A survey of crystals of four elements in search of a wanted formation energy

To find a crystal among 10 crystals of four elements whose formation energy is -0.6404 eV/atom, within 0.0500 eV/atom, we run PBEsol calculations in VASP for one candidate at a time. We already know the mean atomic mass of every candidate, as the table below shows.

| candidate | structure | mean atomic mass (u) |
|---|---|---|
| Sn2Pb3Se4S | Cm | 120.7 |
| Au2SnPbTe4 | I-4 | 153.8 |
| Ta4V6SiPb | P-3m1 | 105.4 |
| SrCaCd4Sb4 | C2/m | 106.4 |
| LiAgCO3 | P2_1/c | 29.1 |
| Hf2TiNiSi4 | Pm | 72.0 |
| La2ScAlO6 | P4/mmm | 44.6 |
| Cd4Te2SeS | Amm2 | 102.0 |
| TiAl3WSn | Fdd2 | 71.9 |
| ZnAlAsS | R3m | 49.8 |

The choice is guided by a trend seen in earlier results for crystals of four elements: a higher mean atomic mass mostly comes with a higher formation energy.

1. A first calculation for Cd4Te2SeS yields a formation energy of -0.4565 eV/atom.
2. Since the result is too high, we move to Hf2TiNiSi4, whose mean atomic mass of 72.0 u is lower. Its result is -0.6174 eV/atom.

That settles the search: this crystal is the one that was looked for.